## Finding a crystal with a wanted transverse speed of sound among crystals of four elements

The task is to pick from 9 crystals of four elements the one whose transverse speed of sound is 3.382 km/s, to within 0.040 km/s. Each candidate in turn is calculated with SevenNet-l3i5, using SevenNet. The mean nearest-neighbour distance of every candidate is known from earlier calculations. The table lists them.

```
candidate   structure  mean nearest-neighbour distance (Å)
MnCoCu3Pd3      P-4m2                                2.634
AlFe3Ni3Sb       Amm2                                2.505
TiCo6SiGe5       P6mm                                2.422
ScGaBi2O6          R3                                2.079
Mg2GaIn3O8       R-3m                                2.068
NaLaTiO4         I4mm                                2.072
Cs2HfI3Br3        R3m                                3.038
SiGe2Sn3N8         C2                                1.861
Ni7PdPtRu3       Pmmm                                2.539
```

A guide for crystals of four elements: when the mean nearest-neighbour distance is larger, the transverse speed of sound is mostly lower. Earlier results show this.

First comes TiCo6SiGe5, with a result of 2.967 km/s. This lies below the target. We move to a smaller mean nearest-neighbour distance and pick NaLaTiO4 (2.072 Å). It gives 3.364 km/s. This crystal fits. No further candidate is needed.